Finding the thickness of a film with (11-20) faces that gives SrAlGa (P-6m2) the wanted work function

We looked for the thickness of a film with (11-20) faces at which the work function of SrAlGa (P-6m2) comes to 3.289 eV, give or take 0.030 eV. All runs were done with LDA in SIESTA 5.4.2. The crystal structures were relaxed with PBEsol before these calculations. The available runs cover 4.4, 6.6, 8.7 and 10.9 Å, and nothing in between or beyond.

A first calculation at 10.9 Å comes out at 3.403 eV.

An extreme setting was tried first. The value there is too high. Only one direction is left open. Setting 8.7 Å is run next. It yields 3.293 eV.

That result is within the tolerance, which ends the search.